Finding the biaxial strain in the (001) plane at which SiGe7 (C2/m) reaches a target mean nearest-neighbour distance

Calculations at the Tersoff level in LAMMPS were used to locate the biaxial strain in the (001) plane at which SiGe7 (C2/m) attains a mean nearest-neighbour distance of 2.4305 Å, to within 0.0009 Å. Runs can be carried out only at -0.5, 0, +0.5 and +1 %, with no intermediate settings.

The first run, at +0.5 %, gives 2.4257 Å.

So far the value is too low. It is known that stretching a crystal usually moves its atoms apart, and the search therefore continues with +1 %, for which we obtain 2.4307 Å.

Since this is within the tolerance, the search is complete after two runs.